**Searching crystals that contain germanium for a target mean nearest-neighbour distance**

Which of 15 crystals that contain germanium has a mean nearest-neighbour distance of 2.232 Å, within 0.030 Å? The mean nearest-neighbour distance is calculated for one candidate at a time. The calculations use PBEsol in VASP 6.6.1.

The table below shows the known mean atomic mass of each candidate.

\begin{tabular}{lr}
\hline
candidate & mean atomic mass (u) \\
\hline
PdIrGe (P6\_3/mmc) & 124 \\
Mn3Ge2Sn (P6/mmm) & 71 \\
NbSiGeC (P3m1) & 51 \\
GeS2 (P6\_222) & 46 \\
Co4SiGe (R-3m) & 56 \\
Ga2Ge2Te5 (P-3m1) & 103 \\
MgZn3Ge4Te12 (Pm) & 102 \\
ZrCo6NiGe5 (P-6m2) & 67 \\
InPd2Ge (C222) & 100 \\
ScNbSiGeO8 (I-4m2) & 31 \\
Hf2Zn2GeO8 (C2/m) & 53 \\
Hg2Ge2N3Cl3 (R3) & 69 \\
GaCu6Ge (Pmm2) & 65 \\
Co2Ag2SiGe3 (Pm) & 72 \\
ZrZn2GeO6 (R3) & 39 \\
\hline
\end{tabular}

Earlier results for crystals that contain germanium show a trend. Those with a higher mean atomic mass mostly have a larger mean nearest-neighbour distance. This guides the choice.

MgZn3Ge4Te12 is calculated first. The result is 2.736 Å.

That is too high. So the next crystal should have a lower mean atomic mass. The choice is Co4SiGe, with a mean atomic mass of 56 u. It gives 2.256 Å.

The value lies within the tolerance. The crystal we wanted has been found.